The following question is considered: at which pressure is a mean nearest-neighbour distance of 2.136 Å obtained for Zn3Cu3S5O (P3m1), within 0.001 Å? It is answered by calculations with PBE+D3(BJ) in Quantum ESPRESSO. The settings open to calculation are restricted to 0, 1, 2 and 3 GPa.

At 0 GPa, the first run yields 2.140 Å. The value obtained so far is too high. Since pressure usually brings the atoms closer together, the next run is made at 1 GPa, which gives 2.137 Å. Since this falls within the tolerance, the search is complete, two runs having been made.